Adjusting strain along [11-20] under uniaxial stress to reach a target band gap for AlN (wurtzite)

At which strain along [11-20] under uniaxial stress does the band gap of AlN (wurtzite) equal 5.61 eV, within 0.01 eV? HSE06 calculations in PySCF are used to answer this. The calculations used crystal structures relaxed with PBE. Runs are available at -2.25, -1.5, -0.75 and 0 % and at no intermediate or further settings.

At 0 %, the first calculation gives 5.55 eV. The first run used a setting at one end of the available range, and the result was too low. Only settings on one side are therefore left, and -1.5 % was run next. It gave 5.67 eV. The straight line through the two most recent results crosses the target at about -0.75 %. At -0.75 %, the nearest setting available, the result is 5.61 eV. This is within the tolerance, so the search ends after three runs.